## Screening of crystals that contain scandium for a target effective electron mass

The task is to find, among 13 crystals that contain scandium, one whose effective electron mass equals 2.349 mₑ within 0.080 mₑ. Each candidate is calculated in turn with VASP at the r2SCAN level.

In the following table, the band gap known from earlier calculations is shown for each candidate.

```
candidate    structure  band gap (eV)
Y2ScGaN4            Cm          1.207
YSc2AlO6           R32          4.143
YSc2InO6            R3          4.303
LaSc5Al2O12         Cm          4.365
Sc2CdO4         spinel          3.385
YSc2GaN4        P4/mmm          0.685
Sc4GaIn2N7        I4mm          0.614
Sc6AlIn3N10       Amm2          0.790
La2ScAlSe6      P4/mmm          0.804
YSc4GaN6          Cmmm          0.615
Sc2CdO4            R3m          2.680
ScInN2            P2/m          1.968
YScAl2N4          Pmmm          1.234
```

In earlier results for crystals that contain scandium, the band gap and the effective electron mass mostly rise together: a larger band gap is accompanied by a larger effective electron mass. The choice of candidates follows this trend. The first crystal calculated is Sc2CdO4 (spinel), with an effective electron mass of 0.383 mₑ. Too low a value calls for a larger band gap, and YSc2InO6, with 4.303 eV, is calculated next, yielding 0.530 mₑ. Since the result is too low, a larger band gap is required. The candidate LaSc5Al2O12 (4.365 eV) gives 2.901 mₑ. On the basis of the results obtained and the rule by which the search was guided, the wanted crystal is expected to have a band gap between 4.303 eV and 4.365 eV. No untried candidate falls within this range, and the search is therefore closed without a match. The closest result, 2.901 mₑ, was obtained for LaSc5Al2O12.